Here we want to know what biaxial strain in the (110) plane brings the volume per atom of Ca2Ni2O5 (P4/mmm) to 11.598 Å³, within a tolerance of 0.030 Å³. Each step is a calculation with r2SCAN using the unnamed code. Keep in mind that runs can only be done at the following settings: 0, +1.2, +2.4 and +3.6 %.

Starting at 0 %, the result is 11.028 Å³. So far the value is too low. Since stretching a crystal usually gives it more volume, the next setting should lie on the side this points to, so we try +2.4 %. It gives 11.414 Å³. Next, we draw a straight line through the last two points. It meets the target near +3.5 %, so we run at +3.6 %, the closest setting, and get 11.612 Å³. That is within the tolerance of the target, so the search is finished.